We search 13 point defects in crystals that contain silicon for one with a maximum atomic orbital moment of 0.016 μB, within 0.001 μB. One candidate at a time is calculated with PBEsol+SOC in VASP. All structures had first been relaxed with HSE06. The properties were then calculated with another method.

From earlier calculations, the maximum atomic spin moment of every candidate is already known:

<table>
<tr><th>candidate</th><th>crystal structure</th><th>defect</th><th>max. spin moment of an atom (μB)</th></tr>
<tr><td>Si3Bi2O9</td><td>P6_3/m</td><td>Ti-doped, cell of 28 atoms</td><td>0.8</td></tr>
<tr><td>SiN2</td><td>Pa-3</td><td>Rh-doped, cell of 48 atoms</td><td>0.4</td></tr>
<tr><td>ZnSiO3</td><td>R3m</td><td>4.76% N</td><td>0.5</td></tr>
<tr><td>SiGe4SnN8</td><td>I-4</td><td>Ge vacancy, cell of 27 atoms</td><td>0.5</td></tr>
<tr><td>HfSiO4</td><td>I4_1/amd</td><td>25% V</td><td>1.0</td></tr>
<tr><td>Si3Sn3N8</td><td>C2</td><td>Sn vacancy (site 2 of 2), cell of 27 atoms</td><td>0.5</td></tr>
<tr><td>Y2Si2O7</td><td>C2/m</td><td>B-doped, cell of 33 atoms</td><td>0.5</td></tr>
<tr><td>SiO2</td><td>P3_221</td><td>Mg-doped, cell of 27 atoms</td><td>0.4</td></tr>
<tr><td>Cu2SiS3</td><td>Cc</td><td>25% V</td><td>1.1</td></tr>
<tr><td>Si2N2O</td><td>Cmc2_1</td><td>Ir-doped, cell of 60 atoms</td><td>0.5</td></tr>
<tr><td>CdSiP2</td><td>I-42d</td><td>Mn-doped, cell of 40 atoms</td><td>4.1</td></tr>
<tr><td>Lu2Si2O7</td><td>P4_12_12</td><td>Si vacancy, cell of 43 atoms</td><td>0.7</td></tr>
<tr><td>Si3N4</td><td>P31c</td><td>Mn-doped, cell of 56 atoms</td><td>2.6</td></tr>
</table>

For point defects in crystals that contain silicon, earlier results give a useful rule: when the maximum atomic spin moment is larger, the maximum atomic orbital moment is mostly larger too. The choice below follows this rule.

1. The first calculation is for the Si vacancy in Lu2Si2O7 and gives 0.007 μB.
2. To raise the result, we choose a larger maximum atomic spin moment. The candidate Cu2SiS3 with 25% V (1.1 μB) gives 0.016 μB.

The result lies within the tolerance around the target, which makes this crystal the answer to the search.